## Finding a crystal with a target electronic permittivity among crystals that contain cadmium

In this example we have 14 crystals that contain cadmium and want to find one whose electronic permittivity is 6.261, within 0.100. The electronic permittivity is calculated for one candidate at a time, using PBEsol in the unnamed code. We can draw on earlier calculations here, since they give the band gap of every candidate. The table that follows summarizes them.

```
candidate    structure  band gap (eV)
MgCd3S4          I-42m          1.553
MgBe4CdTe6          P3          2.016
Cd2Pb2Te3Se       P3m1          1.173
Mg5CdTe6          P31m          2.063
MgCd5S6             Cm          1.340
Ga2CdSe4           I-4          1.366
Mg3Be2CdTe6         Cm          2.066
Be4CdTe5         I-4m2          1.639
V2CdO6            C2/m          2.536
Ba4CdO5           I4/m          2.097
Na4Li2CdBr8     I4/mmm          3.318
Cd2SiGeN4          I-4          1.308
LiCdAgSiS4         I-4          1.709
Cd2SiGeO6           R3          2.046
```

To choose among the candidates, we rely on earlier results for crystals that contain cadmium. In those, a larger band gap has mostly been accompanied by a lower electronic permittivity.

The first candidate is Ba4CdO5, and the calculation gives an electronic permittivity of 4.723. The result is too low. Following our rule, we turn to MgCd3S4, which has a smaller band gap of 1.553 eV, and obtain 5.614. That falls short of the target, so we move to a smaller band gap and calculate Cd2SiGeN4 (1.308 eV). The result is 6.254. That is close enough to 6.261, which makes this crystal the one we wanted. We needed three runs to find it.